Which of 9 crystals that contain oxygen has a band gap of 2.426 eV, within 0.040 eV? We calculate the band gap for one candidate at a time with PBEsol+U in SIESTA. Before the calculations, each structure was relaxed using HSE06. The mean atomic mass of every candidate is already known and is listed below.

```
candidate	structure	mean atomic mass (u)
V2CuO6	P-1	29.05
Y2AlCu3O6	C2/m	40.95
AlCuO2	P6_3/mmc	30.63
YAl2Cu3O6	C2/m	35.79
AlCuO2	R-3m	30.63
MgVO2	C2/m	26.81
Ba3Ti2SnO9	P-3m1	51.36
Ba3HfTi2O9	P-3m1	55.35
YCuO2	R-3m	46.11
```

Among crystals that contain oxygen, a higher mean atomic mass has mostly gone with a larger band gap in earlier results. The search uses this to choose candidates.

The first candidate is AlCuO2 (P6_3/mmc). Its band gap comes out as 2.176 eV. This is too low, so the next candidate has a higher mean atomic mass: YAl2Cu3O6, with 35.79 u. It gives 2.085 eV. YAl2Cu3O6 does not follow the rule of thumb: its result lies further from the target. Other factors besides the mean atomic mass matter, so we continue. We need a higher value and therefore a higher mean atomic mass. The next candidate, Y2AlCu3O6 (40.95 u), yields 2.409 eV. This crystal is the one that was looked for, and the search ends.